### Searching crystals of four elements for a given density

Among 9 crystals of four elements, one is sought whose density is 7.482 g/cm³, within 0.200 g/cm³. Each candidate is calculated in turn, using PET-OMat-S in UPET. The table below lists the mean atomic mass of each candidate. These values are already known.

```
candidate    structure  mean atomic mass (u)
Sr2TiNbO6       P4/mmm                    41
Si5Ge3SnC3          Cm                    43
Ba2NbSnO6       P4/mmm                    58
Sc2MnFeO6           R3                    30
Zn3CdHg2S6          P1                    75
Al2Ga2Sb3As        R3m                    79
InNiCuSn         F-43m                    89
Sr2VSbO6        P4/mmm                    44
Hf5TiCr2N8      I4/mmm                    72
```

Earlier results for crystals of four elements show that those with a higher mean atomic mass mostly have a higher density. This guides the choice.

1. The first candidate is Sr2TiNbO6. Its density comes out as 5.254 g/cm³.
2. Since this is too low, Ba2NbSnO6 is chosen next. Its mean atomic mass, 58 u, is higher. It gives 6.512 g/cm³.
3. A linear estimate from the last two results places the target near a mean atomic mass of 71 u. The closest remaining candidate is Hf5TiCr2N8 (72 u). It gives 11.005 g/cm³.

The wanted mean atomic mass lies between 58 u and 72 u, judging by the results and the rule that guided the search. No untried candidate falls in this range. The search therefore ends here, after three runs. The closest value was 6.512 g/cm³, for Ba2NbSnO6.